Sought here is a crystal among 9 films that contain tellurium with an ionisation energy of 5.8 eV, within 0.1 eV. Values come from r2SCAN+D3(BJ) in the unnamed plane-wave code, one candidate at a time. Each candidate's mean nearest-neighbour distance, known from earlier calculations, is shown in the table.

| candidate | crystal structure | film | mean nearest-neighbour distance (Å) |
|---|---|---|---|
| MgZnHgTe3(100) | Imm2 | 11.2 Å | 2.69 |
| Zn4CdTe4Se(100) | Imm2 | 6.4 Å | 2.54 |
| MgHgTe2(110) | I-42d | 6.8 Å | 2.75 |
| MgZn2Te3(100) | Imm2 | 10.9 Å | 2.63 |
| Zn2BeTeSe2(11-20) | P3m1 | 9.9 Å | 2.33 |
| Ag2GeTeS2(010) | Imm2 | 5.9 Å | 2.35 |
| GaHgSbTe(11-20) | R3m | 11.1 Å | 2.66 |
| Sr5TeSe4(001) | I4/m | 9.4 Å | 3.10 |
| Zn5Be15Te2S18(11-20) | – | 9 Å, Te at the surface | 2.09 |

Guiding the choice is a trend from earlier results for films that contain tellurium: those with a larger mean nearest-neighbour distance mostly have a lower ionisation energy. For Ag2GeTeS2(010), the first candidate, the ionisation energy is 5.1 eV. Since the result falls short of the target, Zn5Be15Te2S18(11-20) follows, with a smaller mean nearest-neighbour distance of 2.09 Å, and yields 6.2 eV. That is too high, so a crystal with a larger mean nearest-neighbour distance is next: Zn2BeTeSe2(11-20), whose mean nearest-neighbour distance is 2.33 Å. It gives 5.8 eV. This crystal is the one sought, matching 5.8 eV. The search ends after three runs.